To find the biaxial strain in the (001) plane at which PtS (P4_2/mmc) has a minimum direct gap of 0.44 eV (within 0.01 eV), I ran a series of PBEsol calculations in Quantum ESPRESSO 7.5. It should be said that the calculations are restricted to -3, -2, -1 and 0 %.

At 0 %, the calculation gives 0.52 eV. An extreme setting was used first, and the value it produced is too high. The remaining options are all on one side, so the next run is at -2 %, with the result 0.44 eV. The result is within the tolerance, which ends the search after two runs.